I wanted to know at which strain along [001] under uniaxial stress the band gap of GaAlP2 (P-4m2) would come to 1.391 eV, within 0.004 eV. This was worked out with PBEsol calculations in Elk. Calculations could be done only for the settings -0.75, 0, +0.75 and +1.5 %, and no values between or beyond these were available.

I started at 0 %, which gave 1.462 eV. The value was above the target. Since one run could not show the direction, a second run was made at −0.75 %, which gave 1.472 eV.

Since the last step went in the wrong direction, the next run was made on the other side, at +1.5 %, and gave 1.389 eV. As this was close enough to 1.391 eV, the search was finished.